A target density of states near the Fermi level among films that contain titanium

There are 9 films that contain titanium to choose from. We want one whose density of states near the Fermi level is 0.52 states/eV per atom, within 0.02 states/eV per atom, and we calculate one candidate at a time with PBEsol in the unnamed plane-wave code. We start from values found in earlier calculations. The following table gives the mean nearest-neighbour distance for each candidate.

| candidate | crystal structure | film | mean nearest-neighbour distance (Å) |
|---|---|---|---|
| Ti2FeCo(110) | – | 8 Å, Co at the surface | 2.454 |
| TiAl2Co3(001) | – | 12 Å, Ti at the surface | 2.423 |
| Ti2CoCuSb2(11-20) | R3m | 8.4 Å | 2.464 |
| Ti2Co(001) | – | 10 Å, Ti at the surface | 2.501 |
| Ti2VCN2(11-20) | P3m1 | 5.9 Å | 1.963 |
| Ti3Ta2VC3(11-20) | – | 9 Å, V at the surface | 2.043 |
| Ti2TaBi(110) | – | 12 Å, Bi at the surface | 2.777 |
| TiO(100) | C2/m | 9.7 Å | 1.949 |
| TiAl(010) | C2/m | 4.4 Å | 2.640 |

In earlier results for films that contain titanium, crystals with a larger mean nearest-neighbour distance mostly show a higher density of states near the Fermi level. The choice of candidate follows this trend.

1. The first candidate is Ti3Ta2VC3(11-20), which gives 0.83 states/eV per atom.
2. That is too high, so next we pick a crystal with a smaller mean nearest-neighbour distance: TiO(100), at 1.949 Å. It gives 0.51 states/eV per atom.

The result lies within the tolerance, so we have found the crystal we wanted after two runs.